The target is an effective electron mass of 0.15 mₑ ± 0.01 mₑ. Among 9 crystals that contain phosphorus, candidates are calculated one by one using PBE+D3(BJ) (ABINIT 10.8.3). Previously calculated minimum direct gaps for all candidates are as follows.

```
candidate         minimum direct gap (eV)
Al2PN (P-6m2)                         0.6
Zn2PI (P3m1)                          0.8
BP (wurtzite)                         2.7
AlGaSbP (Pmm2)                        0.4
B4PN3 (Pmm2)                          1.2
B2PN (P-6m2)                          0.5
AlB3PN3 (Pmm2)                        1.5
Al2B2PN3 (P-6m2)                      0.8
Mg2PI (P3m1)                          1.2
```

Candidates are ordered using a trend found earlier for crystals that contain phosphorus, in which a larger minimum direct gap mostly goes with a larger effective electron mass. Initial candidate: B4PN3, with 0.59 mₑ. Since the result is too high, the next candidate has a smaller minimum direct gap. AlGaSbP, with 0.4 eV, gives 0.15 mₑ. The target of 0.15 mₑ is met by AlGaSbP, with 0.15 mₑ, after two runs in total.